We searched 13 crystals with the half-Heusler structure for one with a Young's modulus of 187 GPa, within 7 GPa. Each candidate was calculated in turn with PBEsol in VASP. For each candidate, the mean nearest-neighbour distance is known from earlier calculations, as shown in the following table.

```
candidate  mean nearest-neighbour distance (Å)
HfAlAu                                   2.689
HfRuTe                                   2.692
TiInAu                                   2.706
LiMgN                                    2.150
LaNiSb                                   2.825
VFeSb                                    2.478
MnPtP                                    2.502
YPdSb                                    2.819
LiGaC                                    2.136
IrMoSi                                   2.514
CaAuSb                                   2.903
ZnGaAu                                   2.607
BaSrGe                                   3.359
```

Earlier results for crystals with the half-Heusler structure show that those with a larger mean nearest-neighbour distance mostly have a lower Young's modulus. We used this to guide the choice.

For YPdSb, the first candidate, the Young's modulus is 126 GPa.

The result falls short of the target. IrMoSi, with its smaller mean nearest-neighbour distance of 2.514 Å, gives 192 GPa.

Its value matches 187 GPa within the tolerance, so this crystal is the one we looked for.